Goal: find which of 9 crystals that contain indium has a minimum direct gap of 1.127 eV, within 0.040 eV. The minimum direct gap is calculated for one candidate at a time with RPBE in Quantum ESPRESSO 7.5. Before these runs, all structures were relaxed using PBEsol. The table gives the mean atomic mass of each candidate, known in advance.

\begin{tabular}{lr}
\hline
candidate & mean atomic mass (u) \\
\hline
AlIn2Sb3 (P3m1) & 103.65 \\
Sc6InN7 (R-3m) & 34.47 \\
AlIn4P5 (R3m) & 64.11 \\
In2BrN (R3m) & 80.89 \\
GaInN2 (R3m) & 53.14 \\
AlIn2P3 (P3m1) & 58.26 \\
AlInAsP (Cc) & 61.92 \\
Sc2GaIn3N6 (Cm) & 49.01 \\
Ga3InN4 (P-43m) & 47.50 \\
\hline
\end{tabular}

In crystals that contain indium, mean atomic mass is a useful guide, since earlier results mostly pair a higher mean atomic mass with a smaller minimum direct gap. Starting with In2BrN: 0.641 eV. Since the value is too low, AlIn2P3 is tried next for its lower mean atomic mass of 58.26 u. It gives 1.341 eV. Following a straight line through the last two results, a mean atomic mass of about 65.18 u should fit. AlIn4P5, with 64.11 u, is the nearest remaining and gives 1.097 eV. This is the crystal sought, and the search ends.